I wanted to find which of 10 crystals that contain aluminium has a density of 4.013 g/cm³, within 0.100 g/cm³, calculating the density for one candidate at a time with PBE in VASP. The candidates and their known mean atomic mass are as follows.

| candidate | mean atomic mass (u) |
|---|---|
| Sc4AlGeC2 (P-6m2) | 37.9 |
| AlB3SbP3 (Amm2) | 34.3 |
| Li4AlAu2Pb (R3m) | 82.0 |
| AlIn4Sb2As3 (R3m) | 95.5 |
| CaAlF5 (C2/c) | 23.2 |
| Sc2AlBN4 (Cm) | 23.0 |
| GaAl3As4 (P-4m2) | 56.3 |
| Al4CuPt (P4/mmm) | 61.1 |
| Al2O3 (Pnma) | 20.4 |
| Al6AsP5 (Pmm2) | 32.6 |

To choose among the candidates, I rely on earlier results for crystals that contain aluminium, which show that those with a higher mean atomic mass mostly have a higher density.

I started with Al6AsP5 and obtained 2.547 g/cm³. To bring the value up, I picked GaAl3As4, with a higher mean atomic mass (56.3 u), and got 3.960 g/cm³. That matches the target of 4.013 g/cm³ within the tolerance, so this is the crystal I was after.